Searching among crystals that contain aluminium for a crystal with a chosen formation energy

The aim is to find which of 9 crystals that contain aluminium has a formation energy of -1.065 eV/atom, within 0.050 eV/atom, calculating one candidate at a time with LDA in CP2K. Earlier calculations already provide volume per atom for all candidates, summarised in this table.

| candidate | structure | volume per atom (Å³) |
|---|---|---|
| Al2InSbP2 | I-4m2 | 24.183 |
| Sc4AlN5 | R-3m | 10.322 |
| Al3Ga5As8 | Cm | 22.253 |
| Al3Ga2InN6 | P31m | 11.303 |
| Al2GaInN4 | P3m1 | 11.656 |
| Sc3Al2InN6 | C2 | 10.232 |
| AlGaIn2As4 | P-42m | 24.801 |
| Al5Sb2As2P | Cm | 24.061 |
| Al2SbAs | P3m1 | 25.270 |

For crystals that contain aluminium, earlier results indicate that formation energy is mostly higher where volume per atom is larger. The search uses this to pick candidates. Starting with Al5Sb2As2P, the calculation gives -0.373 eV/atom. Since the result is above the target, Al3Ga5As8 is chosen next for its smaller volume per atom of 22.253 Å³. Its result is -0.391 eV/atom. Too high. Next is Al2GaInN4, whose volume per atom of 11.656 Å³ is smaller, with a result of -1.060 eV/atom. With this result the crystal that was looked for has been found.